### Search over biaxial strain in the (010) plane for a wanted strain normal to the plane of ZrTi2N3 (C2/m)

At which biaxial strain in the (010) plane does the strain normal to the plane of ZrTi2N3 (C2/m) reach -1.5 % within 0.2 %? Determined by calculations with PBEsol in VASP. Calculations can be run at -2.4, -1.2, +1.2 and +2.4 % and at no other settings.

At -2.4 %: 1.7 %. -1.2 % comes next, because the value is too high and a crystal that is stretched in a plane usually gets thinner across it. It yields 0.8 %.

A straight line through the last two runs reaches the target at about +1.9 %. The nearest available setting, +2.4 %, gives -1.5 %. That matches -1.5 % within tolerance, and the search stops here, after three runs.